## Matching a required transverse speed of sound within a set of crystals of space group R-3m

Among 15 crystals of space group R-3m, a crystal with a transverse speed of sound of 3.2 km/s (tolerance 0.1 km/s) was sought. Each candidate was calculated in turn with MACE-MPA-0 in MACE 0.3.16. The table below records the volume per atom of each candidate, as obtained in earlier calculations.

| candidate | volume per atom (Å³) |
|---|---|
| TiSi5N8 | 8.92 |
| La4Zr3HfO14 | 14.57 |
| TiTaGe2 | 17.30 |
| FeCo6 | 11.11 |
| Mn2CdFe4Pb | 14.45 |
| AgMo | 16.46 |
| Hf5C4N | 12.37 |
| YSc2In2N5 | 12.72 |
| Zr4MoN5 | 11.92 |
| ZrVH4 | 7.93 |
| Ta2Al3Pt | 15.47 |
| YSc2InN4 | 12.74 |
| Pb2SeS | 28.72 |
| Hf5P4C | 16.53 |
| EuZnS2 | 20.95 |

Previous results for crystals of space group R-3m had shown that a larger volume per atom was mostly accompanied by a lower transverse speed of sound, and the next pick was based on this.

The first candidate was AgMo, with a transverse speed of sound of 1.6 km/s.

Since the value fell short of the target, FeCo6 was chosen for its smaller volume per atom of 11.11 Å³. The result was 2.8 km/s.

A straight-line estimate through the two latest results pointed to a volume per atom near 9.33 Å³. Among the candidates left, TiSi5N8 (8.92 Å³) was closest. Its result was 7.3 km/s.

The search ended without a match. Based on the results so far and the rule that guided the search, the wanted crystal was expected to have a volume per atom between 8.92 Å³ and 11.11 Å³, but none of the untried candidates fell in that range. The closest result was that of FeCo6, at 2.8 km/s.